This section follows a search for the biaxial strain in the (100) plane at which the volume per atom of RbSn2PCl6 (P4/mmm) equals 30.9 Å³ within 0.1 Å³, using PBEsol in Quantum ESPRESSO. The calculations can only be run at the following settings: -2.4, -1.2, 0, +1.2 and +2.4 %.

Our first run is at 0 %. It gives 30.2 Å³. Our current result is too low. We know from physics that stretching a crystal usually gives it more volume. This points to +2.4 % as the next setting, and the calculation gives 31.5 Å³. A linear estimate based on the last two runs places the target at roughly +1.3 %. At +1.2 %, the closest setting we can use, the result is 30.8 Å³. This result is close enough to the target of 30.9 Å³, and the search stops after three runs.